We sought, among 8 crystals of two elements, a crystal with a band gap of 1.574 eV to within 0.200 eV. Candidates were calculated one after another with PBE0@PBE using GPAW 26.7.0. The structures entering these calculations had been optimized with PBE+D3(BJ).

Below, each candidate is listed together with its known mean atomic mass.

| candidate | structure | mean atomic mass (u) |
|---|---|---|
| MgCl2 | CdI2 type | 31.7 |
| CdCl2 | P-4m2 | 61.1 |
| InS | P-6m2 | 73.4 |
| MgBr2 | CdI2 type | 61.4 |
| PdBr2 | C2/c | 88.7 |
| ZrS2 | CdI2 type | 51.8 |
| HfSe2 | CdI2 type | 112.1 |
| MgI2 | CdI2 type | 92.7 |

Earlier results establish a tendency within crystals of two elements: those with a higher mean atomic mass mostly have a smaller band gap. The candidates were chosen with this in mind. The search started with MgCl2, whose band gap comes out as 7.684 eV. With the value above the target, the search moved to HfSe2, a crystal with a higher mean atomic mass (112.1 u), which gives 1.663 eV. This agrees with the target of 1.574 eV within the tolerance, so this crystal is the one sought, identified after two runs.